# Which strain along [010] under uniaxial stress yields the wanted minimum direct gap in TaNb2VO10 (Pm)

Which strain along [010] under uniaxial stress gives TaNb2VO10 (Pm) a minimum direct gap of 1.802 eV? A deviation of up to 0.010 eV is accepted. The minimum direct gap is calculated with PBEsol in VASP 6.6.1. Calculations can be done for -2, -1, 0, +1 and +2 % and for no other setting.

A first calculation at 0 % gives 1.685 eV. The value is too low. One run cannot tell the direction. We try +2 % next and get 1.580 eV. A straight line through the last two results points to -2.2 %. The nearest setting we can use is -2 %. It gives 1.795 eV. This is within the tolerance. The search ends.